For AlGaInN3 (P3m1), we searched for the biaxial strain in the (0001) plane that brings the mean nearest-neighbour distance to 1.9543 Å, allowing a deviation of 0.0008 Å, using PBEsol as implemented in VASP. Runs are available at -1.5, -0.75, 0, +0.75 and +1.5 % and at no other settings.

The first run, at 0 %, gives 1.9469 Å.

The value so far is too low. Since stretching a crystal usually moves its atoms apart, the next run moved to +1.5 %, which gave 1.9546 Å.

The result falls within the tolerance, so this setting is the one we keep.

If we interpolate between the calculated points, a value of exactly 1.9543 Å corresponds to about +1.442 %.